The question here is which strain along [010] under uniaxial stress brings the density of Hf4CN3 (Cmmm) to 13.73 g/cm³, with a tolerance of 0.01 g/cm³. The runs were done with PBEsol in VASP. Runs are possible only at the following settings: -1.5, -0.75, 0, +0.75 and +1.5 %.

Starting at 0 %, we get 13.80 g/cm³. So far the result is too high, and stretching a crystal usually lowers its density. That points to +1.5 % as the next setting. It gives 13.66 g/cm³.

From the last two runs, a linear estimate places the target at about +0.75 %. At +0.75 %, the nearest available setting, we obtain 13.73 g/cm³. This is within the tolerance, so the search ends here.